# The c-axis lattice thermal conductivity at 300 K of crystals of space group I-4m2 and the search for a wanted value

Among 8 crystals of space group I-4m2, we look for one whose c-axis lattice thermal conductivity at 300 K comes to 21.24 W/(m K) within 0.70 W/(m K), calculating the c-axis lattice thermal conductivity at 300 K with PBEsol in the unnamed plane-wave code for one candidate after another.

As a starting point, the following table lists the Debye temperature for each candidate, as known from earlier calculations.

| candidate | elastic Debye temperature (K) |
|---|---|
| GaIn2Bi3 | 146.58 |
| MgHg4S5 | 179.22 |
| Ga3In2Sb5 | 223.62 |
| AlGa4Sb5 | 260.91 |
| AlGa2In2Sb5 | 229.44 |
| GaIn2As2P | 280.89 |
| AlGa2In2P5 | 373.39 |
| AlGa2In2As5 | 293.03 |

Earlier results for crystals of space group I-4m2 show that those with a higher Debye temperature mostly have a higher c-axis lattice thermal conductivity at 300 K as well, and this guides the choice among the candidates.

The search starts with GaIn2Bi3, and the result is 2.58 W/(m K). The value is below the target, and the next candidate is therefore AlGa2In2As5, whose Debye temperature of 293.03 K is higher. Its result is 10.64 W/(m K). To raise the result, a crystal with a higher Debye temperature is chosen, namely AlGa2In2P5 at 373.39 K, and it yields 21.34 W/(m K). That agrees with 21.24 W/(m K) within the tolerance, so this crystal is the one we were looking for.